The aim is the strain along [110] under uniaxial stress at which Zr3GeO8 (I-42m) has a density of 5.921 g/cm³ (tolerance 0.005 g/cm³). Runs were done with PET-MAD-S 1.6 in UPET 0.3.1. The setting can only take the values -2, -1, 0, +1 and +2 %.

I began at -2 % and got 6.017 g/cm³. The last value is too high, and stretching a crystal usually lowers its density. The next setting is therefore 0 %, with a result of 5.971 g/cm³. A straight-line estimate through the last two runs gives about +2.2 %. Running the nearest setting, +2 %, yields 5.922 g/cm³. That is within the tolerance of the target, so the search stops here after three runs.